Task: among 10 crystals that contain indium, find one with a band gap of 0.288 eV, within 0.070 eV. Method: PBE. Program: CP2K. One candidate per run. Before these calculations, the structures had been relaxed with PBEsol.

For every candidate, the mean atomic mass is known in advance. It is listed below.

| candidate | structure | mean atomic mass (u) |
|---|---|---|
| ScInO3 | R32 | 42 |
| ScInO3 | P-3m1 | 42 |
| LuScInN3 | Imm2 | 63 |
| Al3InPd2 | Fmm2 | 68 |
| Sc4InN5 | C2/m | 36 |
| Ga3InSbAs2P | Pm | 78 |
| InAgO2 | R-3m | 64 |
| YAl2InN4 | I-4 | 39 |
| In6PN5 | P31m | 66 |
| GaInAsN | P3m1 | 68 |

Guide for the search: in earlier results for crystals that contain indium, the band gap is mostly smaller where the mean atomic mass is higher. First candidate: YAl2InN4. Its band gap comes out at 1.872 eV. The last result is too high, so the search moves to a higher mean atomic mass. LuScInN3 (63 u) gives 1.119 eV. This is too high. The next choice is Ga3InSbAs2P, whose mean atomic mass is higher, at 78 u. It gives 0.000 eV. This is too low. The next choice is Al3InPd2, whose mean atomic mass is lower, at 68 u. It gives 0.000 eV. The result is too low. Next is a crystal with a lower mean atomic mass: InAgO2, with 64 u. It gives 0.296 eV. This is the crystal we were looking for. No further candidate is needed.